Runs with PBEsol in Quantum ESPRESSO were used to locate the biaxial strain in the (10-10) plane at which the in-plane stress of KIn9Co2 (P6/mmm) equals 2.659 GPa to within 0.300 GPa. The set of possible settings is fixed: -3, -1.5, +1.5 and +3 %.

Starting at −1.5 %, the result is −1.641 GPa. So far the value is too low. The next setting follows from the fact that more stretching needs more tensile stress, which points to +3 %. Its result is 2.684 GPa. That meets the target within the tolerance, and the search ends there. The runs, interpolated, place exactly 2.659 GPa at around +2.97 %.